From 12 crystals of four elements, a crystal is to be identified whose formation energy is -2.19 eV/atom, within 0.09 eV/atom. The formation energy is obtained one candidate at a time from PBEsol calculations in GPAW. Already known for all candidates is the mean atomic mass, listed in the table below.

| candidate | structure | mean atomic mass (u) |
|---|---|---|
| Co3W3SiGe2 | P-6 | 100 |
| HfSi2SnO8 | Pmmm | 40 |
| CsSnBr2Cl | Pmmm | 89 |
| Na2TiMoO6 | R3 | 29 |
| Co2Sb2PS | Pm | 71 |
| CdFePtPb | P4mm | 143 |
| Co3Ni3PtW | P-4m2 | 91 |
| LiIn2BiSe2 | I-4m2 | 101 |
| Zn3Pd3GeSn | Pm | 88 |
| AlCoNiRu | F-43m | 61 |
| AlGaTl2Se4 | I-42m | 103 |
| TaNb2BiO10 | P-4 | 53 |

Earlier results for crystals of four elements show that those with a higher mean atomic mass mostly have a higher formation energy. This guides the choice of candidates.

Starting with Na2TiMoO6, the calculated formation energy is -2.35 eV/atom. As the value falls short of the target, the next candidate should have a higher mean atomic mass. This is TaNb2BiO10, at 53 u, which gives -2.15 eV/atom. As this agrees with the target value of -2.19 eV/atom within the tolerance, this crystal is the one sought.